# Search among crystals that contain caesium by mean nearest-neighbour distance

Calculations with r2SCAN in VASP are made, candidate by candidate, to find which of 11 crystals that contain caesium reaches a mean nearest-neighbour distance of 3.3118 Å within 0.0400 Å. Values of mean atomic mass, already known, are tabulated for the candidates below.

```
candidate            mean atomic mass (u)
CsNaPdI2Br4 (I-4m2)                    93
Cs2PbCl6 (Fm-3m)                       76
CsAsO2 (Pbcm)                          60
Cs2AgSbCl6 (Fm-3m)                     71
Cs2HI (P4/mbm)                         98
CsLaPb2O6 (P4/mmm)                     78
CsGaO2 (Fd-3m)                         59
Cs3Mg3BrCl8 (Cm)                       56
Cs2CrF6 (Fm-3m)                        48
CsLaS2 (R-3m)                          84
Cs2LiLaI6 (Fm-3m)                     117
```

For crystals that contain caesium, earlier results indicate that the mean nearest-neighbour distance is mostly larger where the mean atomic mass is higher. Candidates are chosen accordingly.

Calculation of the first candidate, Cs3Mg3BrCl8, yields 2.7354 Å. A higher mean atomic mass is sought because the last value is too low. The candidate CsLaS2 (84 u) is taken and gives 3.0828 Å. A straight line through the last two results puts the target at a mean atomic mass of about 102 u. Of the remaining candidates, Cs2HI comes nearest (98 u) and gives 3.3073 Å. This result is close enough to 3.3118 Å, and the crystal is taken as the one sought. In total, three runs were made.